Setting the change in volume per atom of Ni3PdSi2Ge2 (Pm) by adjustment of the pressure

The question is at which pressure the change in volume per atom of Ni3PdSi2Ge2 (Pm) reaches -1.367 %, to within 0.200 %. Calculations with VASP at the PBEsol level are used to answer it. Calculations are, however, available only at 2.5, 5, 7.5 and 10 GPa, so the answer must be drawn from these settings alone.

The first run, at 5 GPa, gives -2.789 %. The result lies below the target, but one run cannot indicate the direction to move. A second run at 10 GPa gives -5.249 %. A straight line through the last two runs reaches the target at about 2.1 GPa. The nearest available setting is 2.5 GPa, which gives -1.397 %. This falls within the tolerance, and the search concludes after three runs.